Tuning the density of states near the Fermi level of Y (hcp) through the pressure

I ask at which pressure the density of states near the Fermi level of Y (hcp) reaches 1.738 states/eV per atom, within 0.007 states/eV per atom, and answer this with r2SCAN calculations in GPAW. For this question I was limited to 0, 2, 4 and 8 GPa.

I begin at 4 GPa, where I find 1.776 states/eV per atom. The value so far exceeds the target. To find the right direction, I make a second run at 8 GPa and find 1.740 states/eV per atom. The result agrees with 1.738 states/eV per atom within the tolerance, which concluded the search. In total I made two runs.